This entry records a search among 11 crystals that contain aluminium for one with a Debye temperature of 611.9 K, to within 20.0 K. Candidates are calculated one after another using r2SCAN in VASP. The mean nearest-neighbour distance of each candidate is known from earlier calculations and is listed below.

| candidate | mean nearest-neighbour distance (Å) |
|---|---|
| YAl3 (Cu3Au type) | 2.999 |
| AlIn4Sb5 (I-4m2) | 2.794 |
| Al4SbAsP2 (P-42m) | 2.441 |
| VAl3 (I4/mmm) | 2.646 |
| Al4PN3 (P-43m) | 1.990 |
| Al3GaSb2As2 (Pm) | 2.526 |
| YSc2AlN4 (P2/m) | 2.224 |
| AlW (Cmmm) | 2.687 |
| Al4AsP3 (I-42m) | 2.380 |
| Sc2Al4FeGe2 (I4/mmm) | 2.560 |
| Al3P2N (P3m1) | 2.129 |

Previous results for crystals that contain aluminium point to an opposing tendency, namely that a larger mean nearest-neighbour distance mostly accompanies a lower Debye temperature. This informs the choice. Starting with AlW, the result was 376.0 K. The result falls short of the target. The next candidate is therefore Al4AsP3, whose mean nearest-neighbour distance is smaller at 2.380 Å. Its result was 515.8 K. The straight line through the two latest results met the target at a mean nearest-neighbour distance of about 2.169 Å, and Al3P2N, at 2.129 Å, was the nearest candidate left. It gave 599.2 K. This identifies the crystal in question, and no further candidates were examined.